Here we ask which of 12 films that contain boron comes within 0.1 eV of an electron affinity of 4.0 eV. Calculations with HSE06 in VASP are run for one candidate after another. The crystal structures had been relaxed beforehand with PBEsol.

The table below gives the band gap for each candidate, taken from earlier calculations.

```
candidate        crystal structure                     film  band gap (eV)
Al4BSb5(100)                  Imm2                    8.4 Å            1.1
B6As(0001)                    R-3m                    7.9 Å            2.2
Al5B2N7(110)                     –   11 Å, B at the surface            2.5
GaBP2(11-20)                  P3m1                    7.0 Å            1.6
AlBP2(11-20)                   R3m                    3.5 Å            2.4
BP(10-10)                 wurtzite                   11.0 Å            1.3
BN(110)                zinc blende                    6.4 Å            3.6
Al2BAs3(010)                     –  11 Å, As at the surface            1.2
NaBS2(110)                  P2_1/c                    8.5 Å            3.1
B2SbAs(11-20)                  R3m                    8.9 Å            1.0
B3BiSbAs(11-20)               P3m1                    3.7 Å            1.7
NaBH4(001)                P4_2/nmc                   11.6 Å            6.9
```

For films that contain boron, earlier results point to an opposite trend: a larger band gap mostly means a smaller electron affinity. That trend guides our choice.

1. First up is NaBS2(110). Its electron affinity is 2.7 eV.
2. The value lies below the target, so we turn to B2SbAs(11-20), whose band gap of 1.0 eV is smaller. It comes out at 4.3 eV.
3. A straight line through the last two results puts the target at a band gap of about 1.4 eV. Of the candidates left, BP(10-10) comes nearest (1.3 eV), and it gives 4.2 eV.
4. The value lies above the target, so we turn to GaBP2(11-20), whose band gap of 1.6 eV is larger. It comes out at 3.9 eV.

So this crystal is the one we were searching for, and we can stop here.